Finding the biaxial strain in the (11-20) plane that gives CaMg2BiP (P3m1) the wanted minimum direct gap

To find the biaxial strain in the (11-20) plane that gives CaMg2BiP (P3m1) a minimum direct gap of 0.335 eV (within 0.020 eV), I ran FLEUR MaX-R8.1 with WC at several settings. Before these runs, the structures were relaxed with a different method, PBEsol. Keep in mind that the settings are limited to 0, +1.2, +2.4 and +3.6 %.

First I tried 0 %. The result was 0.634 eV.

My first run was at an end of the range. The value came out too high. That leaves settings on one side only, so I moved to +2.4 %. It gives 0.339 eV. This lies within the tolerance of the target. The search took two runs.